The longitudinal speed of sound of ScAs (rock salt) should come to 5.806 km/s, within 0.060 km/s. Runs with PBEsol in VASP 6.6.1 search for the share of Sc replaced by La that gives it. Settings are limited to 0, 25, 50, 75 and 100 %.

The first run, at 75 %, gives 4.681 km/s.

That is too low, and one run does not show which way to go, so a second run follows at 25 %: 5.245 km/s.

Right direction, not far enough. Next is 0 %, which gives 5.800 km/s.

This meets the target of 5.806 km/s within tolerance, and no further runs are needed.